For KZnF3 (cubic perovskite), I look for the pressure at which the band gap comes to 3.906 eV, within 0.010 eV, using PBEsol in VASP. I can run the calculations at 0, 3, 6 and 12 GPa and at no other settings.

The first result, at 0 GPa, is 3.623 eV. A value below the target came from the very first run, which used an extreme setting. Only the settings on the opposite side are left, and 3 GPa is tried next, giving 3.707 eV. Going by a straight line through the last two points, the target lies at about 10.1 GPa. So I take 12 GPa, the nearest setting, which gives 3.912 eV. It falls within the tolerance, which ends the search after three runs.